# Finding the pressure that gives Sc4Ga3BN8 (Pm) a chosen minimum direct gap

This section determines the pressure that brings the minimum direct gap of Sc4Ga3BN8 (Pm) to 3.26 eV within 0.01 eV. The calculations use HSE06 in VASP. We take the crystal structures from relaxations carried out beforehand with PBE. The setting must come from the list 0, 1.5, 3 and 6 GPa, as these are the only values at which a run is possible.

A first calculation at 3 GPa returns 3.42 eV.

Too high a value and only one run leave the direction open. A second calculation at 6 GPa returns 3.55 eV.

The last two runs, joined by a straight line, point to roughly −0.7 GPa. We choose 0 GPa, the nearest available setting, and find 3.26 eV.

This lies within the tolerance, and the search ends after three runs.